## Searching crystals that contain nitrogen for a target density of states near the Fermi level

The aim is to identify one of 11 crystals that contain nitrogen with a density of states near the Fermi level of 0.460 states/eV per atom, accurate to 0.030 states/eV per atom, and PBE calculations in the unnamed code are carried out candidate by candidate.

Earlier calculations provide the volume per atom for every candidate, as summarised below.

```
candidate,volume per atom (Å³)
Hf5C2N3 (R-3m),12.116
Zn2Fe6BN (P4/mmm),10.899
VMoN2 (P4/mmm),9.566
Mn3GaN (Pm-3m),10.708
VN (rock salt),8.722
TaW2MoN4 (P3m1),10.367
In2AsN (R3m),22.259
NbN (P-62m),11.557
Ta2CrWN2 (P4mm),11.873
GaInAs2N4 (P3m1),14.249
Nb2V2CN3 (Cm),10.056
```

For crystals that contain nitrogen, earlier results show that the volume per atom and the density of states near the Fermi level mostly move in opposite directions, with a larger volume per atom usually coinciding with a lower density of states near the Fermi level, and the search made use of this.

NbN is taken as the first candidate and yields 0.148 states/eV per atom. Because the last value is too low, VN is chosen next for its smaller volume per atom of 8.722 Å³, yielding 0.869 states/eV per atom. A straight line through the last two points indicates a volume per atom of about 10.330 Å³, and TaW2MoN4, whose volume per atom of 10.367 Å³ is the nearest among the rest, returns 0.326 states/eV per atom. Drawing a straight line through the two most recent results places the target at a volume per atom of roughly 9.961 Å³, which leads to Nb2V2CN3 (10.056 Å³) and a result of 0.466 states/eV per atom. As this result meets the target within the tolerance, this crystal is the one being looked for, and the search was complete after four runs.